## Selecting from crystals of two elements by density

Which of 11 crystals of two elements has a density of 5.66 g/cm³, within 0.40 g/cm³? We calculated the density with PBE in VASP 6.6.1, one candidate at a time.

The known mean atomic mass of every candidate is listed below.

| candidate | mean atomic mass (u) |
|---|---|
| AgO2 (Pnnm) | 46.6 |
| Si3F (P6_3/mcm) | 25.8 |
| Si3Br (Pmmn) | 41.0 |
| Mg3O (Cu3Au type) | 22.2 |
| NbBr3 (Fm-3m) | 83.2 |
| Ge3Se5 (Im-3m) | 76.6 |
| Ir3P (ReO3 type) | 151.9 |
| WS2 (P-1) | 82.7 |
| W3Mo (Cu3Au type) | 161.9 |
| NbRh (Pmma) | 97.9 |
| BaMn3 (Cu3Au type) | 75.5 |

Among crystals of two elements, a higher mean atomic mass mostly goes with a higher density, according to earlier results. This trend guided the search. We began with Ir3P, which gives 12.05 g/cm³. To lower the result, we chose NbBr3, whose mean atomic mass is lower (83.2 u). This gives 6.12 g/cm³. A linear estimate places the target near a mean atomic mass of 77.9 u. The closest remaining candidate is Ge3Se5, with 76.6 u, which gives 6.13 g/cm³. The result for Ge3Se5 moved away from the target, against the rule of thumb. The mean atomic mass is not all that counts. To lower the result, we chose BaMn3, whose mean atomic mass is lower (75.5 u). This gives 6.01 g/cm³. Its value matches 5.66 g/cm³ within the tolerance, so this crystal is the one we looked for.